## Electron affinity screening of films with (001) faces

We calculate the electron affinity of 9 films with (001) faces one by one with PBEsol in GPAW until one lands within 0.1 eV of 0.7 eV. Earlier calculations supply the band gap for every candidate. The table collects these values.

| candidate | crystal structure | film | band gap (eV) |
|---|---|---|---|
| Cs2KI3(001) | – | 10 Å, Cs at the surface | 3.786 |
| BeO(001) | P4_2/mnm | 12.1 Å | 6.044 |
| SiGe4(001) | C2/m | 8.5 Å, H-capped | 1.299 |
| Na2AgCl3(001) | – | 8 Å, Na at the surface | 1.902 |
| NiWO4(001) | P2/c | 4.9 Å | 0.489 |
| CaO(001) | – | 14 Å, Ca at the surface | 3.073 |
| BaTiS4(001) | C2/c | 11.1 Å | 1.182 |
| ScAlN2(001) | I4_1/amd | 6.3 Å | 1.445 |
| ScTaO4(001) | P2_1 | 5.1 Å | 3.179 |

Within films with (001) faces, a larger band gap mostly means a smaller electron affinity, as earlier results show. This trend steers the selection.

Starting with NiWO4(001), we obtain 6.0 eV. That is too high, so the next candidate has a larger band gap: BeO(001), at 6.044 eV. It gives 0.7 eV. That result matches the target within the tolerance, and this crystal is the one the search looks for.